The task is to find the pressure at which BaS (rock salt) has a volume per atom of 30.6 Å³, to within 0.2 Å³. Calculations with PBE, performed in VASP 6.6.1, provide the answer. Runs are available at 0, 2, 4 and 6 GPa and at no other settings.

A first calculation is made at 0 GPa. The result is 33.2 Å³.

It is known that pressure lowers the volume per atom. With the present value too high, the search therefore continues with 2 GPa, and the result is 31.8 Å³.

According to a straight line through the last two points, the target lies at roughly 3.7 GPa. At 4 GPa, the nearest available setting, the value is 30.6 Å³.

This agrees with the target of 30.6 Å³ within the tolerance, which concludes the search after three runs.

The table below lists all runs described above, in the order in which they were carried out.

| pressure (GPa) | volume per atom (Å³) |
|---|---|
| 0 | 33.2 |
| 2 | 31.8 |
| 4 | 30.6 |